At which strain along [001] under uniaxial stress does the uniaxial stress of Sr2HfFeO6 (Fm-3m) come to 5.3 GPa, within 0.5 GPa? The question is addressed by calculations with PBE, carried out in the unnamed code. Runs can be carried out at -2, -1, +1 and +2 %, and at no other settings.

A first calculation is made at −2 % and gives −5.9 GPa. It is known that more stretching needs more tensile stress. With the current value too low, the search therefore continues at +1 %, where the result is 2.6 GPa. From a straight line through the latest two points, the target is expected at about +2.0 %. The next run therefore uses +2 %, the closest available setting, and yields 5.0 GPa. In total three runs were needed, as this result falls within the tolerance.

Listed in the table that follows are all of the runs discussed above, from first to last.

```json
[
  {"strain (%)": -2, "uniaxial stress (GPa)": -5.9},
  {"strain (%)": 1, "uniaxial stress (GPa)": 2.6},
  {"strain (%)": 2, "uniaxial stress (GPa)": 5.0}
]
```